Question: which of the 8 crystals of three elements has an effective hole mass of 0.322 mₑ, within 0.009 mₑ? I calculate the effective hole mass with GLLB-SC in GPAW, one candidate at a time. I did not relax the structures with the method used for these numbers. They were relaxed with r2SCAN+D3(BJ) first. For each candidate the band gap is already known from earlier calculations, as follows.

```
candidate  structure  band gap (eV)
HfSeS           P2/m          1.344
GeSeS             Pc          2.724
SiPCl             Cc          1.634
Ga4TeSe3          Cm          1.414
Ga2SeS        P6_3mc          2.284
Ga4Se3S           Cm          2.010
SnSeS             Pm          1.508
In4SeS3        P-3m1          1.586
```

In earlier results for crystals of three elements, band gaps and effective hole masses mostly rise together, a larger band gap with a larger effective hole mass. That guides which candidate I try.

I begin with Ga2SeS and get 0.441 mₑ. Above target, so I go to SiPCl, with a smaller band gap of 1.634 eV, and get 0.520 mₑ. Against the rule of thumb, SiPCl takes me further from the target. The band gap alone does not decide it, and I go on. Since the value is too high, I pick HfSeS, whose band gap is smaller at 1.344 eV. Result: 0.321 mₑ. This is the crystal sought. Search finished after three runs.